The target is a band gap of 0.66 eV ± 0.01 eV for Sc2InN3 (C2/m). The required biaxial strain in the (001) plane is found from LDA runs in VASP. Calculations are available only at -2.4, -1.6, -0.8 and 0 %.

We begin at 0 % and obtain 0.74 eV.

The opening run at an extreme setting came out too high, which leaves settings on one side only. At −0.8 %, the value is 0.70 eV.

A linear estimate from the last two runs points to about −1.60 %. We run the nearest setting, −1.6 %, and obtain 0.66 eV.

This satisfies the tolerance, and the search is complete after three runs.